### Adjusting biaxial strain in the (001) plane to reach a chosen band gap in AlIn7AsP7 (Pm)

The task was to determine at which biaxial strain in the (001) plane AlIn7AsP7 (Pm) has a band gap of 1.044 eV to within 0.005 eV. I answered it with r2SCAN runs in VASP 6.6.1. My runs are restricted to a fixed set of settings, namely 0, +0.5, +1 and +1.5 %.

I started at 0 % and obtained 1.068 eV. Because the first result was too high at the extreme setting, only one side of the range is left to search. I took +0.5 % next and obtained 1.047 eV. The result lies within the tolerance of the target, so no further runs are needed.